## Screening of crystals that contain indium for a target effective electron mass

This section describes a search among 9 crystals that contain indium for an effective electron mass of 0.07 mₑ (tolerance 0.01 mₑ). Candidates were calculated sequentially with PBE in SIESTA 5.4.2. The structures employed here were taken from earlier relaxations performed with LDA. Earlier calculations provide the minimum direct gap for every candidate. These values are collected in the following table.

```json
[
  {"candidate": "Ga2In2N3F3", "structure": "R3", "minimum direct gap (eV)": 0.946},
  {"candidate": "ScAl2InN4", "structure": "P3m1", "minimum direct gap (eV)": 1.770},
  {"candidate": "ScInCdO4", "structure": "R3m", "minimum direct gap (eV)": 1.436},
  {"candidate": "AlIn4As2P3", "structure": "R3m", "minimum direct gap (eV)": 0.763},
  {"candidate": "ScGaInN3", "structure": "C2/m", "minimum direct gap (eV)": 1.853},
  {"candidate": "Y3In5N8", "structure": "Cmm2", "minimum direct gap (eV)": 1.249},
  {"candidate": "ScAlInN3", "structure": "P3m1", "minimum direct gap (eV)": 2.290},
  {"candidate": "In2Si3O9", "structure": "P6_3/mcm", "minimum direct gap (eV)": 2.355},
  {"candidate": "YSc3InN5", "structure": "Cm", "minimum direct gap (eV)": 1.306}
]
```

Among crystals that contain indium, a larger minimum direct gap has in earlier results mostly gone with a larger effective electron mass. The selection of candidates was guided accordingly.

The first calculation, for ScGaInN3, yields an effective electron mass of 0.19 mₑ.

This is too high, so a crystal with a smaller minimum direct gap was chosen next: ScInCdO4, with a minimum direct gap of 1.436 eV. It gives 0.25 mₑ.

Contrary to the expected trend, ScInCdO4 moves the result away from the target, so the minimum direct gap cannot be the sole guide. Since the result is too high, a candidate with a smaller minimum direct gap was selected, namely AlIn4As2P3 (0.763 eV), which gives 0.07 mₑ.

This crystal is therefore the one sought, and the search ends here.